Among 11 crystals that contain bismuth, one with a formation energy of -2.05 eV/atom is sought, within 0.09 eV/atom. The formation energy comes from PBEsol runs in the unnamed code, one candidate after the other. For every candidate the mean atomic mass is known in advance:

| candidate | mean atomic mass (u) |
|---|---|
| Lu2BiP (P4/nmm) | 147.5 |
| Ba2VBiO6 (Pm) | 63.1 |
| NaTi2BiO6 (R3) | 42.4 |
| ZrPbBi2O6 (Pmm2) | 81.2 |
| KBi2 (cubic Laves) | 152.4 |
| LaZnAuBi2 (P3m1) | 163.8 |
| AlGa2InBi2As2 (Pm) | 106.1 |
| ScBiO3 (R-3c) | 60.4 |
| NiCu2Bi (Heusler) | 98.7 |
| Ni4Bi3AsP4 (P1) | 88.4 |
| TaBiO4 (P-4m2) | 75.7 |

In earlier results for crystals that contain bismuth, mean atomic mass and formation energy mostly rise together. A candidate with a higher mean atomic mass is therefore expected to have a higher formation energy. The first candidate is NaTi2BiO6, with a formation energy of -2.50 eV/atom. The result falls short of the target, so a crystal with a higher mean atomic mass follows. ScBiO3, with 60.4 u, gives -2.36 eV/atom. A linear estimate from the last two results gives a mean atomic mass of about 100.3 u. The closest remaining candidate is NiCu2Bi, with 98.7 u. It gives 0.31 eV/atom. Linear estimate: a mean atomic mass of about 64.8 u. Nearest remaining candidate: Ba2VBiO6, at 63.1 u. Result: -2.20 eV/atom. The last two results, joined by a straight line, reach the target at a mean atomic mass of about 65.2 u. Of those left, TaBiO4 (75.7 u) is closest. It gives -2.04 eV/atom. That matches -2.05 eV/atom within the tolerance. The search stops after five runs.